# Which of the crystals that contain cadmium reaches a target effective electron mass

We search among 9 crystals that contain cadmium for one with an effective electron mass of 0.22 mₑ within 0.01 mₑ, computing one candidate at a time with PBEsol in SIESTA 5.4.2. The structures come from a prior relaxation with r2SCAN.

The following table gives the band gap of the candidates, as obtained in earlier calculations.

```
candidate     structure  band gap (eV)
Cd8Te7Se           Pmm2          0.548
Ga2CdSe4            I-4          1.484
Zn3Cd3Te4SeS         Pm          0.333
Zn4CdO5           I-4m2          0.411
CdCO3              R-3c          2.759
Ga2CdS4          spinel          1.416
ZnGa2In2CdO8         Pm          0.896
Cd12TeSe2S9        P31m          0.540
MgCd5S6            P31m          1.542
```

The choice follows a trend seen in earlier results for crystals that contain cadmium. Those with a larger band gap mostly also have a larger effective electron mass. We begin with Ga2CdS4 and find 0.11 mₑ. Since the result is too low, we go to a larger band gap: MgCd5S6, at 1.542 eV, gives 0.15 mₑ. This is too low, so we take a crystal with a larger band gap next: CdCO3, whose band gap is 2.759 eV. It gives 0.59 mₑ. We end the search after three runs with no crystal found. Applied to the values obtained, the rule that guides the search requires a band gap between 1.542 eV and 2.759 eV. All untried candidates lie outside this window. The closest value is MgCd5S6's, 0.15 mₑ.